Which of 12 crystals of space group P3m1 has a mean nearest-neighbour distance of 2.04 Å, within 0.03 Å? We answer this by calculating candidates one by one with PBE in VASP. For each candidate, the mean atomic mass is known in advance, as listed here.

| candidate | mean atomic mass (u) |
|---|---|
| Si3PbC4 | 42 |
| AgBiSe2 | 119 |
| Mg2ZnTe2S | 67 |
| SiGeSn | 73 |
| Ga4AsN3 | 49 |
| MgCdSn2O4 | 55 |
| Mg2CdHg3O6 | 72 |
| Hg5PbTe5Se | 161 |
| Cu7Ag2Sn2Bi | 92 |
| Si2Sn | 58 |
| Nb3Mo3CN5 | 54 |
| SiGe2Pb | 95 |

Earlier results for crystals of space group P3m1 show that those with a higher mean atomic mass mostly have a larger mean nearest-neighbour distance. This guides the choice of the next candidate.

The first candidate is SiGe2Pb, and its mean nearest-neighbour distance comes out as 2.54 Å.

The result is too high. Following the rule of thumb, we pick Si3PbC4, which has a lower mean atomic mass of 42 u, and obtain 1.92 Å.

A linear estimate from the last two results suggests a mean atomic mass near 52 u. The closest remaining candidate is Nb3Mo3CN5, at 54 u, which yields 2.14 Å.

From a linear estimate based on the last two candidates, a mean atomic mass of about 49 u should meet the target. The nearest remaining crystal is Ga4AsN3, with 49 u, and its result is 2.03 Å.

This is the crystal we wanted, and the search ended after four runs.